Search over biaxial strain in the (0001) plane for a target mean nearest-neighbour distance in GaInAs2 (P3m1)

The task is to find the biaxial strain in the (0001) plane at which the mean nearest-neighbour distance of GaInAs2 (P3m1) reaches 2.5716 Å, within 0.0020 Å, using MACE-MPA-0 calculations in MACE. Runs are possible at -1.6, -0.8, 0, +0.8 and +1.6 % only, so the answer has to be one of these settings.

With the setting at -0.8 %, the first result is 2.5490 Å.
So far the result is too low, and because stretching a crystal usually moves its atoms apart, the search moves to 0 %. There the calculation gives 2.5566 Å.
From a linear estimate through the last two runs, the target lies near +1.58 %, so the next run is at +1.6 %, the closest setting available. It gives 2.5723 Å.
Here the target of 2.5716 Å is met within the tolerance, after three runs in total.